Finding the biaxial strain in the (001) plane that gives V3In3N8 (Pm) the wanted volume per atom

At which biaxial strain in the (001) plane does the volume per atom of V3In3N8 (Pm) come to 14.650 Å³, within 0.010 Å³? Calculations with PET-OMAD-S in UPET answer this. Calculations can be run only at the following settings: 0, +1.2, +2.4 and +3.6 %.

A first run at 0 % gives 14.488 Å³. So far the result is too low. It is known that stretching a crystal usually gives it more volume, and this points to +1.2 % as the next setting. That run gives 14.606 Å³. The last step went the right way but not far enough, so the next run is at +2.4 %, further on. It gives 14.677 Å³. The target of 14.650 Å³ falls between the results of neighbouring settings +1.2 % and +2.4 %. Neither of these is within the tolerance, and there is no setting in between, so the search stops here. The closer of the two is +2.4 %, with 14.677 Å³. On a straight line between the two results, 14.650 Å³ would be reached at about +1.9 %.

For reference, all runs are collected in the following table in the order they were made.

```json
[
  {"strain (%)": 0, "volume per atom (Å³)": 14.488},
  {"strain (%)": 1.2, "volume per atom (Å³)": 14.606},
  {"strain (%)": 2.4, "volume per atom (Å³)": 14.677}
]
```